### Identification of a crystal with a given elastic constant C44 among crystals with the bcc structure

Among 11 crystals with the bcc structure, one with an elastic constant C44 of 34.1 GPa, within 6.0 GPa, was sought. The elastic constant C44 was calculated for one candidate at a time with MACE at the MACE-MPA-0 level.

From earlier calculations, the following values of mean nearest-neighbour distance are available for the candidates.

\begin{tabular}{lr}
\hline
candidate & mean nearest-neighbour distance (Å) \\
\hline
Ag & 2.873 \\
Sr & 4.128 \\
Ta & 2.874 \\
Ti & 2.805 \\
Ru & 2.658 \\
Mo & 2.729 \\
In & 3.294 \\
Mn & 2.426 \\
Sc & 3.171 \\
W & 2.749 \\
Co & 2.434 \\
\hline
\end{tabular}

Since, for crystals with the bcc structure, a larger mean nearest-neighbour distance has mostly been accompanied by a lower elastic constant C44 in earlier results, candidates are chosen with this in view. A first calculation for Co gave 162.8 GPa. The value exceeds the target. Accordingly, In, whose mean nearest-neighbour distance is larger at 3.294 Å, was calculated next and yielded 6.0 GPa. A linear estimate from the last two results placed the target at a mean nearest-neighbour distance of about 3.140 Å. The nearest candidate left was Sc (3.171 Å), which gave 19.3 GPa. A linear estimate from the last two results indicated a mean nearest-neighbour distance of about 3.034 Å. The nearest remaining candidate, Ta (2.874 Å), yielded 39.0 GPa. The target of 34.1 GPa is thus met within the tolerance, and the search is concluded after four runs.